Here we search 10 crystals of three elements for one with a band gap of 0.6 eV, accepting a deviation of 0.1 eV. The calculations, made one candidate at a time, use PBE in CP2K. All structures had been relaxed beforehand, using PBEsol.

The following table lists the known mean atomic mass of each crystal.

```
candidate,structure,mean atomic mass (u)
TiAl3Cu,P3m1,38.5
ScHO2,Pnma,19.5
Y2Sc5N7,C2/m,35.8
ScAl3O6,Pm,22.2
LiNbS2,P6_3/mmc,41.0
AlIn2As3,P-3m1,80.2
Li2PtH4,I4/mmm,30.4
NbGaO4,Cmmm,37.8
TiNiSi2,Pmmn,40.7
Ti2Nb3Ge3,P6_3/mcm,74.0
```

It helps to know a trend seen in earlier results for crystals of three elements: a higher mean atomic mass usually comes with a smaller band gap. We rely on this trend when picking candidates. A first calculation is made for ScAl3O6. The result is 3.4 eV. This is too high, so we next choose a crystal with a higher mean atomic mass: LiNbS2, whose mean atomic mass is 41.0 u. It gives 0.7 eV. Since the value lies within the tolerance, this is the crystal we set out to find. In total the search required two runs.